The question is which biaxial strain in its plane gives MoSe2 (single layer) a band gap of 1.45 eV, to within 0.02 eV. I answered it with PBEsol calculations in Quantum ESPRESSO. Runs are only available at 0, +1, +2 and +3 %.

The first run, at +1 %, gives 1.49 eV. Too high. With one point the direction is unclear, so a second run at +2 % gives 1.39 eV. No setting reaches 1.45 eV within the tolerance. +1 % and +2 % are neighbours and bracket it, but both miss. The closest is +1 % with 1.49 eV, and a straight line between the two results crosses 1.45 eV at about +1.4 %.